### Matching a required band gap within crystals with the wurtzite structure

Among 11 crystals with the wurtzite structure, I looked for one with a band gap of 5.047 eV to within 0.100 eV, running PBEsol in FLEUR MaX-R8.1 on one candidate after the other. All geometries come from an earlier relaxation with PBE.

For each candidate the mean atomic mass is already available, as listed here.

\begin{tabular}{lr}
\hline
candidate & mean atomic mass (u) \\
\hline
VN & 32 \\
BN & 12 \\
PtGe & 134 \\
CdSe & 96 \\
HfS & 105 \\
BeSe & 44 \\
PdS & 69 \\
BAs & 43 \\
ZnSe & 72 \\
GaSb & 96 \\
MgO & 20 \\
\hline
\end{tabular}

Earlier results for crystals with the wurtzite structure show that those with a higher mean atomic mass mostly have a smaller band gap. That guides the choice of the next candidate.

The search begins with PdS, which gives 0.000 eV.

Since the value falls short, a candidate with a lower mean atomic mass comes next. That is BN (12 u), which gives 4.989 eV.

With this result inside the tolerance, the search is complete after two runs.